# Which biaxial strain in the (11-20) plane gives MoP (WC type) the wanted in-plane stress

To find the biaxial strain in the (11-20) plane at which the in-plane stress of MoP (WC type) is -5.27 GPa, within 1.00 GPa, I ran a series of calculations with r2SCAN in VASP 6.6.1. Runs are possible only at -2, -1, +1 and +2 %, so that is the set of settings to choose from.

To begin with I tried -2 %, which gave -10.03 GPa. Since the value was too low and more stretching needs more tensile stress, the sensible next step was +1 %. It gave 4.77 GPa. On a straight line through the previous two points the target falls at about -1.0 %. Taking the nearest setting, -1 %, gave -4.97 GPa. Since this lies within the tolerance, the search was complete after three runs.

To keep things in one place, I have collected all of those runs below, in the order they were made.

\begin{tabular}{lr}
\hline
strain (\%) & in-plane stress (GPa) \\
\hline
-2 & -10.03 \\
1 & 4.77 \\
-1 & -4.97 \\
\hline
\end{tabular}